A crystal with a density of 3.029 g/cm³, within 0.200 g/cm³, is sought among 11 crystals that contain nitrogen. One candidate at a time is calculated with optB88-vdW in CP2K 2026.2. The table gives the known mean atomic mass for every candidate.

```
candidate          mean atomic mass (u)
ZnCd2C3N6 (C2/m)                   34.2
SiCN2 (Pmn2_1)                     17.0
Ca2ZnN2 (I4/mmm)                   34.7
GeSnN2 (I-42d)                     54.8
HfSi2N4 (P2_1/m)                   41.5
Hf3Ti2NbN6 (C2/m)                  67.3
TiVCN (R3m)                        31.2
Sc3AlN4 (R-3m)                     27.2
AgBiNF (P3m1)                      87.5
GaIn5As5N (P3m1)                   86.0
ScN (P6_3/mmc)                     29.5
```

Earlier results are available for crystals that contain nitrogen. They show that the density mostly rises with the mean atomic mass, so a higher mean atomic mass points to a higher density. This guides the selection. The first candidate is AgBiNF, with a density of 7.442 g/cm³. The value lies above the target. The next choice is Ca2ZnN2, with a lower mean atomic mass of 34.7 u. It gives 3.557 g/cm³. A straight line through the last two results puts the target at a mean atomic mass of about 27.5 u. Of the remaining candidates, Sc3AlN4 comes nearest, with 27.2 u. It gives 4.233 g/cm³. The value for Sc3AlN4 went the wrong way. This shows that the mean atomic mass is not the only factor. Since the value is too high, SiCN2 is taken next for its lower mean atomic mass of 17.0 u. The result is 3.119 g/cm³. This crystal meets the target within the tolerance. The search is complete.